We look for the biaxial strain in the (0001) plane at which Hf2Se3S (P-3m1) has a density of 7.38 g/cm³, within 0.02 g/cm³. The runs use CHGNet 0.3.0+D3(BJ) in the chgnet package. Admissible settings: -2, -1, 0, +1 and +2 %. No intermediate values can be computed.

First run: +1 %, result 7.41 g/cm³. The value so far is too high. Since stretching a crystal usually lowers its density, the next run uses +2 %. It gives 7.33 g/cm³. Between +1 % and +2 % there is no further setting, and the target 7.38 g/cm³ falls between their results. Neither is within the tolerance. The best available setting is +1 %, which gives 7.41 g/cm³. Interpolating linearly gives an estimate of about +1.4 %.